Which of these 9 films that contain nickel has a maximum atomic spin moment of 0.7 μB, give or take 0.1 μB? One candidate at a time, PBE calculations in Quantum ESPRESSO answer that.

Based on earlier calculations, the candidates have the following density of states near the Fermi level:

```
candidate      crystal structure                     film  DOS within 0.2 eV of the Fermi level (states/eV per atom)
MnGaNi2(100)              I4/mmm                    3.8 Å                                                       0.59
MnNi2Si(110)                   –   8 Å, Mn at the surface                                                       0.61
Ni2Au(100)                  C2/m                   19.6 Å                                                       1.55
Co3NiCu2(100)               C2/m                    8.3 Å                                                       1.32
CoNiPd(11-20)               P3m1                    6.6 Å                                                       1.19
MnNi2Ge2(001)               Cmcm                    5.0 Å                                                       1.00
FeNiPt2(110)              P4/mmm                    3.8 Å                                                       1.31
FeCoNi(001)                    –  12 Å, Fe at the surface                                                       0.92
FeNi(10-10)                 R-3m                    3.6 Å                                                       1.21
```

Going by earlier results for films that contain nickel, those with a higher density of states near the Fermi level mostly have a smaller maximum atomic spin moment. This guides which one to try.

Starting with MnNi2Si(110), the result is 3.6 μB. Since the result is above the target, I picked Ni2Au(100), with a higher density of states near the Fermi level of 1.55 states/eV per atom, and got 0.7 μB. With that, the search is over, since this crystal meets the target within tolerance.